### Crystals of space group P-3m1 that contain silicon: selection of a candidate by formation energy

The task is to identify which of 11 crystals of space group P-3m1 that contain silicon has a formation energy of −0.5379 eV/atom, within 0.0200 eV/atom. The formation energy is calculated with LDA in VASP, one candidate at a time. The table below lists the mean nearest-neighbour distance of the candidates, taken from earlier calculations.

<table>
<tr><th>candidate</th><th>mean nearest-neighbour distance (Å)</th></tr>
<tr><td>Si2SeS3</td><td>2.3228</td></tr>
<tr><td>Ru3Si2</td><td>2.4059</td></tr>
<tr><td>Ti5TaSi2C4</td><td>2.1869</td></tr>
<tr><td>SnSiO4</td><td>1.7235</td></tr>
<tr><td>TaV5Si2C4</td><td>2.1119</td></tr>
<tr><td>Co2IrSi6</td><td>2.2824</td></tr>
<tr><td>Co2PtSi6</td><td>2.2812</td></tr>
<tr><td>Tl2PdSi2</td><td>2.5766</td></tr>
<tr><td>Pd3Si2</td><td>2.4547</td></tr>
<tr><td>Hf5TaSi2C4</td><td>2.3169</td></tr>
<tr><td>Zr5TaSi2C4</td><td>2.3489</td></tr>
</table>

Earlier results for crystals of space group P-3m1 that contain silicon show that those with a larger mean nearest-neighbour distance mostly have a higher formation energy. This guides the choice of candidates.

Starting with Ti5TaSi2C4, one obtains a formation energy of −0.9095 eV/atom.

As the result falls short of the target, the next candidate should have a larger mean nearest-neighbour distance. Si2SeS3, at 2.3228 Å, is chosen and yields −0.6319 eV/atom.

Drawing a straight line through the two most recent results, one expects the target at a mean nearest-neighbour distance of roughly 2.3688 Å. Among those left, Zr5TaSi2C4 (2.3489 Å) is nearest, and its result is −0.8686 eV/atom.

For Zr5TaSi2C4 the result departs from the target rather than approaching it. The mean nearest-neighbour distance therefore cannot be the sole guide, and further candidates are examined. Since the result is too low, the search moves to a larger mean nearest-neighbour distance. The candidate Pd3Si2, whose mean nearest-neighbour distance is 2.4547 Å, gives −0.5361 eV/atom.

The search among the crystals is therefore complete, with this crystal meeting the target of −0.5379 eV/atom.